TiNb3Al2C2 (P-3m1): in-plane stress as a function of biaxial strain in the (0001) plane

Which biaxial strain in the (0001) plane gives TiNb3Al2C2 (P-3m1) an in-plane stress of -3.066 GPa? The tolerance is 0.600 GPa. Runs with PET-OMAD-S in UPET settle this. Runs are available only at the following settings: -2, -1, +1 and +2 %.

The first run, at +2 %, gives 5.384 GPa. The result up to now is too high. The relevant fact is that more stretching needs more tensile stress. This points toward -1 %. At -1 % the value is -3.193 GPa. This is close enough to the target. No further runs are needed.